We have 10 crystals that contain cadmium, and we want the one whose density comes to 5.322 g/cm³, give or take 0.100 g/cm³. Each candidate gets its own PBEsol calculation in GPAW 26.7.0.

The mean atomic mass is known for each crystal on the list:

| candidate | structure | mean atomic mass (u) |
|---|---|---|
| Cd4Se3S | P3m1 | 90 |
| Zn2Cd2TeSe2S | P3m1 | 84 |
| CdHg2Te3 | Cm | 149 |
| K4CdAs2 | R-3m | 60 |
| Cd4Ge4As7P | R3m | 81 |
| CdP4 | P4_12_12 | 47 |
| Zn6Cd6TeSe2S9 | P31m | 68 |
| CdBi2 | I4_122 | 177 |
| Na2CdGeO4 | Pmm2 | 37 |
| HfCd2SnO6 | Cm | 62 |

Earlier results for crystals that contain cadmium show that those with a higher mean atomic mass mostly have a higher density, and we use this to guide the choice.

The first candidate is CdBi2, which gives 8.857 g/cm³. The result exceeds the target, so a lower mean atomic mass is needed. Cd4Se3S has 90 u and gives 5.498 g/cm³. If we draw a straight line through the last two points, the target sits near a mean atomic mass of 85 u. The nearest remaining candidate is Zn2Cd2TeSe2S, at 84 u, which gives 5.448 g/cm³. Too high. Cd4Ge4As7P, whose mean atomic mass is 81 u, is lower in mean atomic mass and gives 5.333 g/cm³. So this crystal is the one we wanted, and we are done.